We require the biaxial strain in the (001) plane that brings the strain normal to the plane of MgAlMo4 (C2/m) to -1.46 % (tolerance 0.20 %). Runs were made with UPET at the PET-OMat-S level. The settings that can be calculated are -2.4, -1.2, +1.2 and +2.4 %. Values in between cannot be run.

The initial run was made at -2.4 % and gave 2.46 %.

It is known that a crystal that is stretched in a plane usually gets thinner across it. As the present value is too high, the next run uses -1.2 %, which returns 1.17 %.

The last two runs, joined by a straight line, point to about +1.2 %. The run at +1.2 %, the nearest available, gives -1.08 %.

Moving the right way, but not far enough: the search continued to +2.4 %, giving -2.12 %.

No available setting is acceptable. The results for +1.2 % and +2.4 %, adjacent in the range, lie either side of the target of -1.46 % but both outside tolerance. +1.2 % gives the nearer value, -1.08 %, and linear interpolation suggests about +1.6 %.